# Screening crystals of space group P3m1 for a target elastic constant C33

The task is to find which of 9 crystals of space group P3m1 has an elastic constant C33 of 103.87 GPa, within 8.00 GPa. The elastic constant C33 is calculated for one candidate at a time with vdW-DF-C09 in SIESTA.

The table below collects the mean nearest-neighbour distance of all candidates, as obtained in earlier calculations.

| candidate | mean nearest-neighbour distance (Å) |
|---|---|
| Zn2SeS | 2.3483 |
| MgSnN2 | 2.0680 |
| Ge3Te2Se | 2.8219 |
| InBN2 | 1.7167 |
| GaBP2 | 2.0955 |
| Ge3C | 2.1450 |
| Zn2TeSe | 2.4945 |
| Ga2InSbAs2 | 2.5681 |
| BaCd2TeC | 2.5987 |

In crystals of space group P3m1, the elastic constant C33 is mostly lower when the mean nearest-neighbour distance is larger, as earlier results show. The search uses this trend to pick candidates.

The first candidate is GaBP2, with an elastic constant C33 of 296.13 GPa. The result lies above the target. Next is Ga2InSbAs2, whose mean nearest-neighbour distance of 2.5681 Å is larger, and the calculation gives 109.65 GPa. With this value inside the tolerance, the crystal is the one sought, and the workflow finishes after two runs.